The goal is to find the biaxial strain in the (001) plane that brings the volume per atom of AlGa6InN8 (P-42m) to 11.83 Å³, with a tolerance of 0.01 Å³. Each run is a PET-OMAD-S calculation in UPET 0.3.1. You can only run the calculation at the following settings: -1, -0.5, 0, +0.5 and +1 %.

The calculation at 0 % comes out at 11.73 Å³. We move to +0.5 %, since the value so far is too low and stretching a crystal usually gives it more volume. This run gives 11.78 Å³. The linear estimate from the last two runs is about +1.00 %. Of the available settings, +1 % is nearest. It gives 11.83 Å³. With 11.83 Å³ at +1 %, the target of 11.83 Å³ is met after three runs.

To keep track, every run mentioned above is listed here in the order in which it was made.

| strain (%) | volume per atom (Å³) |
|---|---|
| 0 | 11.73 |
| 0.5 | 11.78 |
| 1 | 11.83 |